We search 12 crystals that contain sulfur for a minimum direct gap of 2.116 eV within 0.080 eV, computing one candidate at a time with PBEsol+D3 in GPAW 26.7.0. All calculations use geometries relaxed beforehand with r2SCAN+D3(BJ).

The mean atomic mass is known for all candidates and appears in the following table.

| candidate | structure | mean atomic mass (u) |
|---|---|---|
| Ga2TeS | R3m | 74.8 |
| ZnPS3 | C2/m | 38.5 |
| H16C11S2 | P-1 | 7.3 |
| Ga8Se5S3 | P3m1 | 65.6 |
| Al8Se5S3 | P3m1 | 44.2 |
| BeS | P-3m1 | 20.5 |
| Ga4Se3S | Cm | 68.5 |
| In4Te2SeS | Cm | 103.2 |
| BiSBr | Pnma | 107.0 |
| In8Se5S3 | P3m1 | 88.1 |
| Sn2SeS3 | Cm | 68.8 |
| InS | P-6m2 | 73.4 |

Earlier results for crystals that contain sulfur show that a higher mean atomic mass mostly goes with a smaller minimum direct gap. We use this to choose the next candidate.

For Ga4Se3S, the first candidate, you obtain 1.052 eV. Since the value falls short of the target, Al8Se5S3 comes next, with a lower mean atomic mass of 44.2 u. It gives 2.130 eV. With 2.130 eV, Al8Se5S3 is close enough to 2.116 eV, and you stop after two runs.